# Looking through crystals that contain aluminium for a given elastic constant C11

Let's find which of 15 crystals that contain aluminium reaches an elastic constant C11 of 346.46 GPa, within 10.00 GPa. The elastic constant C11 of each candidate comes from PET-MAD-S 1.6 in UPET, one at a time.

We can start from what earlier calculations tell us, namely the volume per atom of each candidate:

| candidate | structure | volume per atom (Å³) |
|---|---|---|
| AlGa2In3As6 | P3m1 | 25.6 |
| Al3Mo2 | I4/mmm | 15.4 |
| Al4SbP3 | P-43m | 22.6 |
| Al3Ir | Cu3Au type | 14.2 |
| Al2InAs2P | I-4m2 | 23.8 |
| Y4AlN5 | R-3m | 13.4 |
| Al2Ga2B3As7 | I-4m2 | 18.7 |
| ScAlN2 | P-4m2 | 12.4 |
| AlSb | wurtzite | 29.5 |
| InAlN2 | P4/mmm | 10.6 |
| TiAlWC | P-6m2 | 13.4 |
| Al2GaSb3 | I-4m2 | 29.3 |
| AlGa4Sb3As2 | R3m | 26.6 |
| AlGaIn4Sb6 | P3m1 | 33.0 |
| TiAl2Ag | P-6m2 | 16.3 |

We can lean on what is known for crystals that contain aluminium. There, those with a larger volume per atom have mostly shown a lower elastic constant C11, and this guides the choice.

Let's begin with TiAl2Ag. Its elastic constant C11 is 144.85 GPa. The value is below the target, so we move to InAlN2, with its smaller volume per atom of 10.6 Å³. It gives 454.82 GPa. A linear estimate from the last two results points to a volume per atom of roughly 12.6 Å³. So we take ScAlN2, whose volume per atom is 12.4 Å³, and get 297.45 GPa. Think of it as an interval on the number line, from 10.6 Å³ to 12.4 Å³. That's where the volume per atom ought to be, given the results and the rule behind the search. Every untried candidate lies outside it. The nearest point we actually reached is ScAlN2, at 297.45 GPa, so the search ends there.